At which share of P replaced by N does the mean nearest-neighbour distance of Al4AsP3 (Amm2) come to 2.393 Å? The tolerance is 0.020 Å. Runs are done with PET-OMat-S in UPET. The available settings are 0, 33.3, 66.7 and 100 %. No others can be run.

The search starts at 33.3 %, which gives 2.171 Å. Below target. With one point the trend is unknown, so 100 % is tried next. Result: 1.986 Å.

The value moved away from the target. 0 %, on the other side, gives 2.396 Å. This is within the tolerance. The search ends here. Interpolation between the runs puts exactly 2.393 Å at about 0.4 %.